Debye temperature of crystals of space group R-3m and selection of a candidate

Among 11 crystals of space group R-3m, a crystal with a Debye temperature of 423.0 K ± 20.0 K is sought. Candidates are calculated one after another using MACE at the MACE-MPA-0 level.

The mean nearest-neighbour distance of each candidate is known from earlier calculations and is listed below.

| candidate | mean nearest-neighbour distance (Å) |
|---|---|
| Hf3Sn3N8 | 2.1360 |
| CaNiO2 | 2.2252 |
| CaGe2 | 2.7367 |
| Eu2Al3In | 3.0751 |
| Mn4C3O | 2.0867 |
| Sc3InFe2S8 | 2.4125 |
| Li4AlAgAu2 | 2.6566 |
| CoAg3 | 2.7789 |
| Ga3AlN4 | 2.1000 |
| ZrTaSi2 | 2.5948 |
| BaGeO3 | 2.1260 |

The choice of candidates is guided by earlier results for crystals of space group R-3m, in which a larger mean nearest-neighbour distance mostly goes with a lower Debye temperature. A first calculation for CoAg3 gave a Debye temperature of 238.8 K. As the last result is too low, Sc3InFe2S8, with a smaller mean nearest-neighbour distance (2.4125 Å), was calculated next and gave 310.4 K. Being below the target, the result points to a smaller mean nearest-neighbour distance. For Hf3Sn3N8 (mean nearest-neighbour distance 2.1360 Å), the calculation gave 413.4 K. The target of 423.0 K is thereby met within the tolerance, and this crystal is identified as the one sought.